Which share of Ge replaced by C gives Si3Ge2 (Cm) a lattice parameter a of 12.4316 Å, within 0.0800 Å? Runs with PBEsol in GPAW 26.7.0 are carried out until this is settled. Runs are available at 0, 25, 50 and 75 % and at no other settings.

Starting at 50 %, the value comes out as 11.9995 Å. This lies below the target. A second run at 75 % is needed to establish the direction, and it gives 11.3998 Å. The last two runs suggest, by a linear estimate, a setting of about 32 %. The closest one available is 25 %, and it yields 12.4138 Å. This agrees with the target of 12.4316 Å within the tolerance, which concludes the search after three runs.